At which biaxial strain in the (111) plane does the band gap of MgTe2 (Pa-3) reach 0.910 eV, within 0.006 eV? We answer this with LDA calculations in GPAW 26.7.0. Before these calculations, all structures had been relaxed with PBEsol. We can only run the calculation at -1.5, 0, +1.5 and +3 %. No other settings are available.

We begin with +3 % and obtain 1.040 eV. We started at an extreme setting. The value there is too high. This leaves settings on one side only. Next comes +1.5 %, with a result of 0.992 eV.

The linear estimate from the last two runs is about -1.1 %. The closest setting we can use is -1.5 %. There the result is 0.912 eV. This meets the target. The search is over after three runs.